To find which of 17 crystals of four elements has a maximum zone-centre phonon frequency without LO shift of 235 cm⁻¹ within 20 cm⁻¹, candidates are calculated one at a time with PET-MAD-S 1.6 in UPET 0.3.1.

The following values of bulk modulus come from earlier calculations on the candidates.

```
candidate           bulk modulus (GPa)
MgZn2Hg3S6 (P3m1)                 60.7
YScGaN3 (P3m1)                   187.2
Mg2Zn3CdTe6 (P3m1)                40.3
TaNb2VN4 (P3m1)                  282.4
HfTi2NbN4 (P4mm)                 233.5
ScAl2Ga3N6 (P3m1)                184.8
Sc2Sb2Te5Se (Pm)                  27.7
TiNbV2Si4 (Pmmm)                 145.6
NbW2SiGe5 (Cm)                   162.3
LiAlCd2Se4 (I-42m)                42.8
AlIn4Sb3N2 (R3m)                  59.1
Ta2W3MoN6 (Amm2)                 292.9
Al2Ga3InN6 (Cm)                  187.1
Nb6AlSiC4 (P-6m2)                201.5
Al4InAs3P2 (R3m)                  68.9
GaCd2CuS4 (I-42m)                 67.8
In3AsPN (P3m1)                    74.8
```

Among crystals of four elements, a higher bulk modulus has mostly gone with a higher maximum zone-centre phonon frequency without LO shift in earlier results, and the search uses this as a guide.

Starting with AlIn4Sb3N2, the maximum zone-centre phonon frequency without LO shift comes out at 523 cm⁻¹. To bring the value down, a crystal with a lower bulk modulus is chosen: Sc2Sb2Te5Se, at 27.7 GPa. It gives 241 cm⁻¹. With this result the target is met, and the search among the crystals is complete.